Among 13 crystals that contain silicon, the search is for a crystal with a density of 6.0 g/cm³, allowing 0.4 g/cm³. Each candidate's density is computed in turn with PBEsol in VASP. Each candidate's mean atomic mass is known from the outset and appears in the table below.

```
candidate      structure  mean atomic mass (u)
YInMoSiS8          I-4m2                    49
NiPdSi2             P4mm                    55
SiSn5N8               Pm                    52
SiSnPbC             Pmm2                    92
Pt2Si       antifluorite                   139
ZrTi2CoSi4          Pmm2                    45
MgSiP2              P3m1                    29
Ba2SiGe3          C222_1                    87
Ti2Si3Ge            Aem2                    42
BaSiBH              P3m1                    44
CoPdPt2Si4            Pm                    83
ZrRuSi4             Amm2                    51
LaIr3SiGe         P6/mmm                   136
```

Earlier results for crystals that contain silicon show that those with a higher mean atomic mass mostly also have a higher density, and this guides the choice among the candidates.

The search starts with CoPdPt2Si4, which gives 10.0 g/cm³. With the value above the target, ZrTi2CoSi4 is chosen for its lower mean atomic mass of 45 u. Its result is 5.1 g/cm³. The target should lie near a mean atomic mass of 52 u, by a straight line through the last two results. SiSn5N8 has 52 u, the nearest value left. The calculation gives 5.7 g/cm³. This crystal is therefore the one sought, and the search ends here.